For Hf2TaNbC4 (P4/mmm), which thickness of a film with (110) faces brings the work function to 3.474 eV? We accept a result within 0.002 eV. Calculations are done with PBE, using Quantum ESPRESSO. The available settings are 4.6, 6.8, 9.1 and 11.4 Å. No other values can be run.

We start at 4.6 Å. The result is 3.257 eV. As the first run was made at an end of the range and fell short, there is just one direction left to explore. Trying 9.1 Å gives 3.474 eV. The result lies within the tolerance, so the search is over.